**Which of the crystals of space group I4/mmm has the wanted density**

Among 14 crystals of space group I4/mmm, we looked for one with a density of 8.96 g/cm³, within 0.30 g/cm³. The density was calculated with PBE in VASP 6.6.1, candidate by candidate.

The table below lists the known mean atomic mass of each candidate.

```
candidate  mean atomic mass (u)
Al4Ru3                     58.7
Ga2As3                     72.8
GaCd2                      98.2
W2MoGe6                    99.9
Zn2Ga                      66.8
Ca2Zr2N                    55.3
Zr2MnN2                    53.1
NiN2                       28.9
MgZr2Au2                  120.1
CaB2                       20.6
Co2HgSe2                   95.3
Hf2Cl                     130.8
Ga3N4                      37.9
K2Ti                       42.0
```

Among crystals of space group I4/mmm, a higher mean atomic mass had mostly gone with a higher density in earlier results. We used this to choose.

A first calculation on Co2HgSe2 gave a density of 6.92 g/cm³. Below the target. A crystal with a higher mean atomic mass was needed. We took MgZr2Au2 (120.1 u), which gave 8.75 g/cm³. That was within the tolerance, so this crystal was the one sought. No more crystals were tried.